# Searching crystals of three elements for a target band gap

Among 12 crystals of three elements, the question is which has a band gap of 4.582 eV, within 0.300 eV. To answer it, candidates are calculated in turn with HSE06@PBE in GPAW 26.7.0. All structures were first relaxed with r2SCAN. Only then were the listed properties calculated, with a different method.

The table below lists each candidate with its mean atomic mass, which is known in advance.

```
candidate,mean atomic mass (u)
ZnSiO3 (Cm),28.3
KNaCl2 (Cmcm),33.2
GaBN2 (P-4m2),27.1
CaSnF6 (Fm-3m),34.1
Al2GaN3 (P-3m1),27.6
CaZnO2 (P-6m2),34.4
Na2SnCl6 (Fm-3m),41.9
Sr4Sb2O (I4/mmm),87.1
GaInS3 (R3c),56.1
MgSiO3 (R-3),20.1
Zn5Te2Se3 (Imm2),81.9
GaAl3N4 (Pm),25.8
```

Within crystals of three elements, the band gap has mostly been smaller where the mean atomic mass is higher, according to earlier results. This rule, limited to crystals of three elements, steers the choice of candidates.

The search starts with Sr4Sb2O, which gives 1.669 eV. The result falls short, and the next choice is GaInS3, whose mean atomic mass of 56.1 u is lower. It yields 1.147 eV. The result for GaInS3 moved away from the target, against the rule of thumb, so the mean atomic mass is not all that counts. The search continues. Since the result lies below the target, we turn to a crystal with a lower mean atomic mass. This is GaAl3N4, at 25.8 u, and it gives 4.903 eV. A straight line through the last two results puts the target at a mean atomic mass of about 28.4 u. Of the candidates left, ZnSiO3 comes nearest (28.3 u), and it gives 2.719 eV. Since the result lies below the target, we turn to a crystal with a lower mean atomic mass. This is GaBN2, at 27.1 u, and it gives 4.437 eV. The search ends with this crystal, after five runs.